Which of the crystals that contain sulfur reaches the target volume per atom

The target is a volume per atom of 22.683 Å³, within 0.300 Å³, among 14 crystals that contain sulfur. We evaluate the candidates singly with PET-MAD-S 1.6 in UPET.

We start from the mean atomic mass, which the table gives for each candidate.

```
candidate   structure  mean atomic mass (u)
MgBeS4         P2_1/c                 26.93
CaMg2CdS4          Cm                 41.17
Pb2BiSbS6        C2/m                 93.75
MgSn3Pb2S6     P4/mmm                 82.27
Hg5Te2Se2S        R3m                144.82
ZnCd2S3         I-4m2                 64.40
Sn3Se2S          Cmmm                 91.02
AlPb2PS6        Fm-3m                 66.47
Sr3SeS2         P-3m1                 67.66
Cd2SeS         Pmn2_1                 83.96
GeSnS2         P4/mmm                 63.86
ScGeSbS4        I-4m2                 52.51
Ba2CdS3          Pnma                 80.54
GaCuTeS          Aem2                 73.23
```

Among crystals that contain sulfur, a higher mean atomic mass mostly goes with a larger volume per atom, according to earlier results. The search uses this to pick the next candidate. For Sn3Se2S, the first candidate, we obtain a volume per atom of 26.551 Å³. Since the value lies above the target, we choose a lower mean atomic mass and calculate GeSnS2 (63.86 u), which gives 22.450 Å³. With this result the search finds its crystal and stops after two runs.